The biaxial strain in the (0001) plane is sought at which the minimum direct gap of TiSiC2 (P6_3mc) comes to 1.04 eV (tolerance 0.01 eV). Method: PBE in GPAW. The search is restricted to the settings -1.5, 0, +1.5 and +3 %.

Start at +1.5 %, which gives 1.06 eV. Too high, and one run shows no direction, so a second run follows at +3 %: 1.11 eV. Wrong direction, so the next run goes to the other side, at -1.5 %: 0.85 eV. The target lies between the results at -1.5 % and +1.5 %, so 0 % comes next and gives 1.04 eV. This matches 1.04 eV within the tolerance. The search ends after four runs.

The runs are listed below in the order in which they were made.

| strain (%) | minimum direct gap (eV) |
|---|---|
| 1.5 | 1.06 |
| 3 | 1.11 |
| -1.5 | 0.85 |
| 0 | 1.04 |